**Search for a target effective electron mass among crystals that contain zirconium**

This section looks for an effective electron mass of 0.723 mₑ, to within 0.005 mₑ, among 8 crystals that contain zirconium. The effective electron mass of each candidate is computed separately with BLYP in SIESTA 5.4.2. Before these calculations, all structures had been relaxed with PBEsol.

For each candidate, the band gap from earlier calculations is given in the table.

| candidate | structure | band gap (eV) |
|---|---|---|
| ZrHfW2N4O4 | Cm | 1.1 |
| ZrTiO4 | P2/c | 2.8 |
| SrZr2PbO6 | Amm2 | 3.3 |
| KLaZr2O6 | Amm2 | 3.2 |
| ZrWN2O2 | C2/m | 1.1 |
| ZrSiC2 | P6_3mc | 0.9 |
| CaSc2ZrO6 | R32 | 3.2 |
| BaZrAl2O6 | P4/mmm | 1.8 |

For crystals that contain zirconium, earlier results indicate that the effective electron mass is mostly larger where the band gap is larger. The choice of candidates follows this.

For the first candidate, ZrSiC2, the effective electron mass comes out as 0.506 mₑ.

This is too low, so a crystal with a larger band gap is next: SrZr2PbO6, with a band gap of 3.3 eV. It gives 0.722 mₑ.

The crystal matches the target value 0.723 mₑ within the tolerance, which ends the search.